Using r2SCAN in VASP 6.6.1, I searched for the biaxial strain in the (001) plane at which YSc5N6 (Pmmm) has a density of 4.639 g/cm³, to within 0.010 g/cm³. The available runs cover -1.6, -0.8, 0, +0.8 and +1.6 % and nothing in between.

At 0 % the result is 4.578 g/cm³.
At this point the value was too low, and it is known that stretching a crystal usually lowers its density. Following that, I tried -0.8 %, which gave 4.635 g/cm³.
That is close enough, so no further runs were needed.